The question is at which share of Zn replaced by Cd the volume per atom of Mg3Zn2O5 (R-3m) reaches 10.89 Å³, within 0.07 Å³. Calculations with SevenNet-0 in SevenNet are used to answer it. Runs can be carried out at 0, 25, 50, 75 and 100 %, and at no other setting.

A first run at 100 % gives 11.25 Å³. The opening run, at an outermost setting, returned a value above the target. All remaining candidates lie on one side of it. The search continues with 50 %, which gives 10.61 Å³. Fitting a straight line through the last two runs suggests about 72 %. At 75 %, the nearest available setting, the value is 10.92 Å³. With this value the target is reached within the tolerance. The search is complete.